At what biaxial strain in the (0001) plane does Ti4C3N (R-3m) reach a mean nearest-neighbour distance of 2.1027 Å, within 0.0009 Å? To find out, I run calculations with GFN1-xTB in tblite 0.8.0. The setup allows runs at -2.25, -1.5, -0.75 and 0 %, with no settings in between or beyond these.

At 0 % the result is 2.1136 Å. So far the result is too high. It is known that stretching a crystal usually moves its atoms apart. That points to -0.75 % as the next setting, and it gives 2.1078 Å. Linearly, the last two runs point to about -1.41 %. The run at -1.5 %, as close as the settings allow, gives 2.1021 Å. This meets the target of 2.1027 Å within the tolerance, which ends the search.